Which of 16 crystals that contain sodium has a volume per atom of 30.4 Å³, within 1.0 Å³? To answer this, I calculated the volume per atom of one candidate after another with PBE in VASP.

Each candidate's mean atomic mass is known in advance, as shown in the table below.

| candidate | mean atomic mass (u) |
|---|---|
| NaPr (rock salt) | 81.95 |
| RbNa (P6/mmm) | 54.23 |
| NaTiBr3 (cubic perovskite) | 62.11 |
| Na6HF5 (P-3m1) | 19.49 |
| Na3Rh (P4/mmm) | 42.97 |
| Na3LaO3 (Imm2) | 36.55 |
| Na2Hf2Cd (I4/mmm) | 103.07 |
| Na2CdS2 (P-3m1) | 44.50 |
| NaSr2 (P6_3/mmc) | 66.08 |
| Na3Te4 (P4/mmm) | 82.77 |
| Na4H (Pm-3m) | 18.59 |
| Na2ZrO2 (R-3m) | 33.84 |
| Na4Ru (Pm-3m) | 38.61 |
| NaBe (CsCl type) | 16.00 |
| NaRh (Pnma) | 62.95 |
| KNaHCl (Pmmn) | 24.64 |

For crystals that contain sodium, earlier calculations show that the volume per atom mostly rises with the mean atomic mass: a higher mean atomic mass usually comes with a larger volume per atom. This guided my choice.

For the first candidate, Na2ZrO2, the calculation gives 13.9 Å³.

The value is below the target. Moving to a higher mean atomic mass, I calculated NaTiBr3, whose mean atomic mass is 62.11 u, and found 29.8 Å³.

The search therefore ends here, with this crystal as the one sought.